We search 9 crystals of four elements for a minimum direct gap of 2.1 eV, allowing 0.1 eV. The minimum direct gap of each candidate is computed separately with GLLB-SC in GPAW. The crystal structures had been relaxed with r2SCAN before these calculations.

We start from the mean atomic mass of each candidate, already available and shown below.

```
candidate      structure  mean atomic mass (u)
AlGa2InAs4         P-42m                  72.6
BaZnAsF           P4/nmm                  74.2
BaSrTi2O6           I4mm                  41.7
GaInSeS           Pmn2_1                  73.9
Mg2Cd3Hg3Se8        P222                 101.2
Mg2TiGeO6             R3                  26.5
Tl2SnAs2S6           P-3                  79.1
Zn2Pb2Se3S            Pm                 101.8
LiGaSeS       I2_12_12_1                  46.9
```

Among crystals of four elements, a higher mean atomic mass has mostly gone with a smaller minimum direct gap in earlier results, and the search uses this as a guide.

The first candidate is Mg2Cd3Hg3Se8, and its minimum direct gap comes out as 1.2 eV.

This is too low, so the next candidate has a lower mean atomic mass: Tl2SnAs2S6, with 79.1 u. It gives 2.1 eV.

The target is met by Tl2SnAs2S6, at 2.1 eV.